The question here concerns CuPt (P4/mmm): for what pressure is its lattice parameter a equal to 2.7139 Å, within 0.0010 Å? I address it with MEAM, as implemented in LAMMPS. Calculations are available only at the following settings: 0, 3, 6, 9 and 12 GPa.

The run at 12 GPa, with which I began, gives 2.7048 Å. The value so far is too low. Since pressure usually shortens the lattice parameters, I move to 9 GPa, which gives 2.7094 Å. From the last two runs, a linear estimate puts the target at roughly 6.1 GPa. At 6 GPa, the nearest available setting, the result is 2.7144 Å. The result falls within the tolerance, and three runs were enough to reach it.

The following table gathers the runs described above in the order in which they were made.

```
pressure (GPa)   a (Å)
12              2.7048
9               2.7094
6               2.7144
```